Our goal here: a density of 3.029 g/cm³ for CN (Pnnm), within 0.040 g/cm³, by choosing the right share of C replaced by Si. All runs are done with HSE06 in VASP. The settings we are able to run are 0, 25, 50, 75 and 100 %, and no others.

The first run, at 0 %, gives 3.554 g/cm³. The first run, at the outermost setting, gave a value that is too high. With that, the search can only move in one direction. Next comes 50 %, with a result of 3.195 g/cm³. Fitting a straight line to the last two points gives about 73 %. The closest setting we can use is 75 %, with a result of 3.002 g/cm³. That is close enough to 3.029 g/cm³, and the search ends after three runs.